The task is to find the biaxial strain in the (100) plane at which Ca3Cu2Cl2O4 (I4/mmm) has a strain normal to the plane of 1.28 %, within 0.10 %. Calculations with PET-OMat-S, run in UPET 0.3.1, provide the answer. The available runs cover -2, -1, +1 and +2 % and nothing in between.

Starting from -1 %, the calculation gives 0.61 %.

It is known that a crystal that is stretched in a plane usually gets thinner across it. With the current value too low, the search moves to -2 % and obtains 1.28 %. This lies close enough to the target to end the search.